Goal: among 10 crystals of space group R-3m, find one with a maximum zone-centre phonon frequency without LO shift of 639.55 cm⁻¹ within 20.00 cm⁻¹. The maximum zone-centre phonon frequency without LO shift is computed with PET-OMat-S in UPET for one candidate after another. From earlier calculations I already have the bulk modulus of every candidate. They are listed here.

| candidate | bulk modulus (GPa) |
|---|---|
| Fe2CoNi | 166.49 |
| Zr2Nb2MoC5 | 259.50 |
| Ta4NbC5 | 310.41 |
| Nb2Ni3Ag | 178.18 |
| ZrSn3Se8 | 31.93 |
| FePd | 158.33 |
| Co2Ni4Pd | 175.87 |
| BaAlAg2 | 40.33 |
| RuMoN2 | 299.68 |
| La4Se3 | 48.52 |

For crystals of space group R-3m, earlier results link a higher bulk modulus to a higher maximum zone-centre phonon frequency without LO shift in most cases. That guided which candidate I took.

The first calculation, for FePd, gives a maximum zone-centre phonon frequency without LO shift of 237.25 cm⁻¹.

Below the target, so next comes RuMoN2, whose bulk modulus is higher at 299.68 GPa. It gives 487.06 cm⁻¹.

Since the result is below the target, I picked a crystal with a higher bulk modulus: Ta4NbC5, at 310.41 GPa. It gives 638.26 cm⁻¹.

This crystal meets the criterion, so I stopped after three runs.